The question here is at which biaxial strain in the (0001) plane the mean nearest-neighbour distance of ZrTiN2 (R-3m) reaches 2.180 Å, within 0.002 Å. We answer it with SevenNet-l3i5 calculations in SevenNet 0.13.0. The choice is limited to -1.6, -0.8, 0, +0.8 and +1.6 %. Runs at other settings are not possible.

At 0 %, the first calculation gives 2.195 Å.
The result so far is too high, and stretching a crystal usually moves its atoms apart. On that basis the search continues with -0.8 %, which returns 2.187 Å.
From the last two runs, a linear estimate gives about -1.50 %. At -1.6 %, the nearest available setting, the result is 2.179 Å.
With this result inside the tolerance, the search is complete. It took three runs in total.